To find where the ionisation energy of BiSb3Se6 (single layer) comes to 5.811 eV, within 0.007 eV, we vary the biaxial strain in its plane and calculate each setting with HSE06@PBE in GPAW 26.7.0. We take the structures as relaxed with PBEsol and do not relax them again. We can compute the crystal only at 0, +0.75, +1.5 and +2.25 %.

A first calculation at 0 % yields 5.710 eV. No setting lies past the first one, and that first run gives a value that is too low. The search therefore turns to the remaining side and tries +1.5 %, which produces 5.798 eV. The direction is right, the distance not yet. At +2.25 %, the value is 5.834 eV. Between +1.5 % and +2.25 %, which are adjacent settings, the result passes through 5.811 eV somewhere, but neither setting lands close enough. +1.5 % gets nearest, at 5.798 eV. A straight-line estimate places the crossing at about +1.77 %.